### Screening of films that contain silicon by ionisation energy

An ionisation energy of 4.8 eV, within 0.2 eV, is the target of this search among 11 films that contain silicon. For each candidate, the ionisation energy is obtained from a separate PBE calculation in CP2K. Earlier calculations provide the band gap for each candidate. These values are collected below.

| candidate | crystal structure | film | band gap (eV) |
|---|---|---|---|
| LaTaSi2O8(100) | I-4m2 | 6.9 Å | 3.04 |
| Si3Ge(010) | Cc | 6.7 Å, H-capped | 0.69 |
| SiGeO4(010) | Cmmm | 15.3 Å | 1.92 |
| Si2Ge(100) | C2/m | 5.9 Å, H-capped | 1.67 |
| SiO2(110) | rutile | 15.0 Å | 3.71 |
| BaSiN2(001) | Cmce | 11.3 Å | 1.94 |
| CdSiN2(11-20) | R3m | 6.3 Å | 0.67 |
| Si3Sn(11-20) | R3m | 8.1 Å, H-capped | 1.33 |
| Si3Pb2C5(100) | C2 | 7.5 Å | 0.35 |
| Si5S2O8(001) | – | 9 Å, S at the surface | 3.34 |
| SiGe2Pb(11-20) | P3m1 | 10.4 Å | 0.32 |

For films that contain silicon, it is known from earlier results that a larger band gap is mostly accompanied by a higher ionisation energy. This trend is used to select the next candidate.

The calculation of SiO2(110) is carried out first and gives 8.0 eV. A smaller band gap is sought in the next candidate because the last result lies above the target. This leads to Si3Sn(11-20), with 1.33 eV, which gives 4.7 eV. The target is thereby met within the tolerance, and this crystal is taken as the one looked for.